Matching a wanted maximum zone-centre phonon frequency without LO shift within a set of crystals of three elements

The question was which of 13 crystals of three elements had a maximum zone-centre phonon frequency without LO shift of 631 cm⁻¹, within 20 cm⁻¹. The maximum zone-centre phonon frequency without LO shift was calculated with PET-MAD-S 1.6+D3(BJ) in UPET, one candidate at a time. Previous calculations supplied the volume per atom of all candidates, which are set out in the following table.

```
candidate         volume per atom (Å³)
Zr3HfO8 (Pmm2)                  11.143
CdHgI4 (P-4m2)                  40.314
PdPtTe4 (P2_1/c)                24.460
Sn4Se3S5 (P3m1)                 24.088
LiAsBr4 (R-3m)                  23.927
Sb4Te5Se (Cm)                   32.889
Sb4TeSe5 (Cm)                   28.078
Mg5Se2S3 (R3m)                  23.721
SnPb3I8 (P2/m)                  42.209
Cs2GeF6 (Fm-3m)                 19.657
AlIn7S8 (Cm)                    25.689
Ga7InSb8 (P3m1)                 29.152
Zr2Hf3S10 (C2/m)                22.491
```

For crystals of three elements, earlier work had found that the maximum zone-centre phonon frequency without LO shift tended to be lower when the volume per atom was larger. This served as a guide in choosing candidates.

A first calculation, for CdHgI4, gave a maximum zone-centre phonon frequency without LO shift of 163 cm⁻¹. Since the result was too low, the search moved to Cs2GeF6, a crystal with a smaller volume per atom of 19.657 Å³. Its value was 586 cm⁻¹. The result fell short of the target, and a candidate with a smaller volume per atom was chosen, Zr3HfO8 at 11.143 Å³. This gave 703 cm⁻¹. The search ended without a match. Taken together with the rule that had guided it, the results indicated that the desired crystal would have its volume per atom between 11.143 Å³ and 19.657 Å³, yet none of the candidates still untried fell within that range. The nearest value obtained was that of Cs2GeF6, at 586 cm⁻¹.